Finding the strain along [010] under uniaxial stress that gives TaW (Cmmm) a chosen mean nearest-neighbour distance

We ask at which strain along [010] under uniaxial stress the mean nearest-neighbour distance of TaW (Cmmm) reaches 2.764 Å, within 0.002 Å, and answer with PBEsol calculations in VASP. We restrict the search to -4.5, -3, -1.5 and 0 %, since these are the only settings at which a run is possible.

We start with −3 % and obtain 2.743 Å. So far the result is too low. We know that stretching a crystal usually moves its atoms apart. This points us to 0 %, and the run there gives 2.769 Å. Between −3 % and 0 % the value crosses the target, so −1.5 % comes next. It yields 2.765 Å. With this value inside the tolerance, the search is complete after three runs.